The question now is which of 14 crystals of space group R3m that contain selenium has a density of 5.689 g/cm³, to within 0.100 g/cm³. I calculate the density with PET-MAD-S 1.6 in UPET, one candidate at a time. The table below lists the mean atomic mass of each candidate, which is already known.

| candidate | mean atomic mass (u) |
|---|---|
| CdPbTeSe | 131.55 |
| Zn5SeS4 | 53.41 |
| GaIn6Te6Se | 114.52 |
| ZnBeTeSe | 70.24 |
| CdSnTeSe | 109.42 |
| Hg5Te3Se2 | 154.37 |
| HgPbSeS | 129.71 |
| ZnCdSeS | 72.21 |
| Hg5SeS4 | 121.02 |
| ZnPbSeS | 95.90 |
| Cd5SeS4 | 76.93 |
| MgSnSeS | 63.51 |
| Mg2Zn3Se2S3 | 49.89 |
| Zn3Cd4Te6Se | 106.45 |

Earlier results for crystals of space group R3m that contain selenium show that those with a higher mean atomic mass mostly have a higher density. I use this to guide my choice.

For Zn5SeS4, the first candidate, I find 4.389 g/cm³. Since the value lies below the target, I choose a crystal with a higher mean atomic mass. This is Cd5SeS4 (76.93 u), which gives 4.910 g/cm³. From a linear estimate based on the last two results, the target should lie near a mean atomic mass of 112.10 u. The closest remaining candidate is GaIn6Te6Se (114.52 u). It gives 6.553 g/cm³. A straight line through the last two results puts the target at a mean atomic mass of about 94.75 u. Of the crystals left, ZnPbSeS comes nearest, at 95.90 u, and it gives 5.627 g/cm³. That meets the target 5.689 g/cm³ within the tolerance, so the search ends with this crystal.